**Effect of pressure on the density of Li3FeN2 (Ibam), with a target value in view**

The aim is to find the pressure at which Li3FeN2 (Ibam) has a density of 3.684 g/cm³, to within 0.020 g/cm³. I use PBEsol in VASP. Available settings: 0, 4, 8 and 12 GPa. Calculations at other settings are not possible.

I start at 0 GPa and obtain 3.375 g/cm³.

So far the result is too low. Because pressure raises the density, the next run used 8 GPa. It gives 3.595 g/cm³.

Drawing a straight line through the last two results puts the target near 11.2 GPa. At 12 GPa, the nearest setting, I obtain 3.689 g/cm³.

That is within the tolerance, so the search ends here.